Finding the biaxial strain in the (001) plane that gives ZrO2 (I4_1/amd) the wanted minimum optical phonon frequency

Let's find, for ZrO2 (I4_1/amd), the biaxial strain in the (001) plane at which the minimum optical phonon frequency is 112 cm⁻¹, allowing 1 cm⁻¹ either way. The calculations are done with PBEsol in the unnamed code. Our options for the calculation are -1, 0, +1 and +2 %. Any answer has to be one of these.

Starting with 0 %, the result is 125 cm⁻¹. Since the value is above the target and one run doesn't show the direction, we add a second run at +2 %, which gives 136 cm⁻¹.

That step went the wrong way, so we go to the other side, -1 %, and get 111 cm⁻¹. So we are within the tolerance of the target and can stop here. An interpolation between the runs gives about -0.93 % as the setting for exactly 112 cm⁻¹.